# Tuning the density of states near the Fermi level of RuWO4 (Cmmm) by thickness of a film with (100) faces

The question here is which thickness of a film with (100) faces gives RuWO4 (Cmmm) a density of states near the Fermi level of 0.64 states/eV per atom, within 0.02 states/eV per atom, and we settled it with PBE calculations in VASP 6.6.1. The available runs are restricted to 3.4, 6.8, 10.2 and 13.6 Å, and intermediate settings were not computed.

The search began at 6.8 Å, where the value is 0.76 states/eV per atom. As the result is too high and the direction is not yet known, a second run at 3.4 Å followed, giving 1.07 states/eV per atom. The value moved away from the target, and the next run was therefore at 13.6 Å, on the opposite side. It gives 0.60 states/eV per atom. With the target between the values at 6.8 Å and 13.6 Å, we tried 10.2 Å, between the two, which yields 0.65 states/eV per atom. The result falls within the tolerance, so no further runs are needed. In total the search took four runs.